# Crystals of space group R3: screening for a target mean nearest-neighbour distance

Of 12 crystals of space group R3, the one whose mean nearest-neighbour distance equals 2.0504 Å to within 0.0400 Å is to be identified. Calculations are done singly, with rVV10 using the unnamed code. The candidates and their known values of the mean atomic mass are listed below.

| candidate | mean atomic mass (u) |
|---|---|
| Zr3Se5S | 77.8 |
| Cr2SiGeSe6 | 67.9 |
| Cr2SiGeTe6 | 97.0 |
| TiFeCl6 | 39.6 |
| PtIClO8 | 44.1 |
| Mo3Te5Se | 111.6 |
| Ti3SeS5 | 42.5 |
| Cr2SiGeS6 | 39.7 |
| Ti2PbBiO6 | 60.8 |
| NiIClO8 | 31.7 |
| Mn2SbPSe6 | 73.6 |
| TiCrI6 | 107.7 |

For crystals of space group R3, previous results indicate that the mean nearest-neighbour distance is mostly larger when the mean atomic mass is higher. This is used to order the candidates.

For Cr2SiGeTe6, the first candidate, the calculation gave 2.5967 Å.

As the value is too high, the search moved to a lower mean atomic mass, choosing Ti2PbBiO6 (60.8 u). The calculation gave 2.0232 Å.

The result matches the target of 2.0504 Å, so this is the crystal that was looked for. The search took two runs.